**Matching a target minimum direct gap within crystals that contain lithium**

We search among 10 crystals that contain lithium for a crystal with a minimum direct gap of 2.1 eV, within 0.1 eV. We calculate the minimum direct gap for one candidate at a time with PBEsol in VASP 6.6.1.

We list the mean nearest-neighbour distance of all candidates, taken from earlier calculations, in the table below.

| candidate | mean nearest-neighbour distance (Å) |
|---|---|
| BaCaLi2Sb2 (P-3m1) | 2.981 |
| NaLiCo2O4 (C2/m) | 1.974 |
| LiNbO3 (R3c) | 1.917 |
| Li3Cu5O4 (C2) | 1.819 |
| Li2HfTeO6 (R3) | 1.954 |
| KLiTa2S6 (R3) | 2.425 |
| LiCoO2 (R-3m) | 1.951 |
| K5LiSe3 (P-62m) | 2.911 |
| Li4ZrTiSi2O10 (P4mm) | 1.772 |
| Li4AgF5 (I4/mmm) | 1.952 |

The choice of candidates follows a trend seen in earlier results for crystals that contain lithium. In these, a larger mean nearest-neighbour distance usually comes with a smaller minimum direct gap.

1. For LiCoO2, the first candidate, the calculation gives 1.0 eV.
2. The value falls short of the target. We therefore choose Li4ZrTiSi2O10, whose mean nearest-neighbour distance is smaller at 1.772 Å, and obtain 3.5 eV.
3. A linear estimate from the last two results places the target near a mean nearest-neighbour distance of 1.872 Å. The nearest remaining candidate, LiNbO3 with 1.917 Å, yields 3.5 eV.

The search does not yield a crystal. By the guiding rule and the computed results, a suitable crystal has a mean nearest-neighbour distance above 1.917 Å and below 1.951 Å. None of the candidates left untried meets this condition. The nearest value among the results belongs to LiCoO2 and amounts to 1.0 eV.